Dependence of the maximum atomic spin moment of NbMnP2 (P-3m1) on pressure

The question is at which pressure the maximum atomic spin moment of NbMnP2 (P-3m1) comes to 1.60 μB to within 0.01 μB. It is answered by calculations with AM05 in VASP. Calculations can be carried out at the following settings only: 0, 1.5, 3 and 4.5 GPa.

First setting: 0 GPa. Result: 1.72 μB. The first run used an end setting of the range and its result was too high, so only settings on one side remain. The next is 1.5 GPa, which gives 1.68 μB.

A straight line through the last two runs reaches the target at about 4.5 GPa. The nearest available setting is 4.5 GPa, which gives 1.60 μB. The result agrees with the target of 1.60 μB to within the tolerance, so the search is complete after three runs.